At which share of Ni replaced by Al does the density of Ni (fcc) reach 2.913 g/cm³, within 0.300 g/cm³? Calculations with PBE in VASP 6.6.1 answer this. Runs are available only at 0, 25, 75 and 100 %.

The run at 75 % comes first and gives 4.080 g/cm³. The value is above the target. To find the direction, a second run is made at 100 %, giving 2.713 g/cm³. After two runs, the setting 100 % gives 2.713 g/cm³, which meets the target of 2.913 g/cm³. Interpolation between the results gives about 96.3 % for exactly 2.913 g/cm³.